Calculations with PBE in VASP are used to determine the thickness of a film with (110) faces at which the mean nearest-neighbour distance of InAs (zinc blende) comes to 2.6220 Å, within a tolerance of 0.0020 Å. The calculations, however, can only be carried out at 4.4, 8.7, 13.1 and 17.5 Å, and at no other settings.

We begin at 13.1 Å, where the calculation yields 2.6627 Å. Because the value exceeds the target and one point alone does not reveal the trend, we add a run at 17.5 Å, which yields 2.6663 Å.

Since the value moved away from the target, we reverse and try 8.7 Å, which gives 2.6590 Å. The direction was correct but the step not large enough, so we continue to 4.4 Å, which gives 2.6230 Å. The result is close enough to the target value of 2.6220 Å to fall within the tolerance, and the search is complete after four runs.